Task: find the strain along [001] under uniaxial stress at which the uniaxial stress of Ca2Ni6P5 (I4/mmm) reaches 2.738 GPa, within 0.300 GPa. Calculations with MACE-MPA-0 in MACE answer this. At -3, -1.5, +1.5 and +3 % a run is possible, and at no other setting.

Starting at -3 % yields -4.686 GPa. So far the result is too low, and more stretching needs more tensile stress. That points to +1.5 %, which gives 1.952 GPa.

The change helped but did not suffice. At +3 %, further along, the value is 3.333 GPa. Between +1.5 % and +3 %, two neighbouring settings, the result passes 2.738 GPa. Neither is close enough. +3 % is nearest, with 3.333 GPa. By a straight line, the target would be reached at about +2.4 %.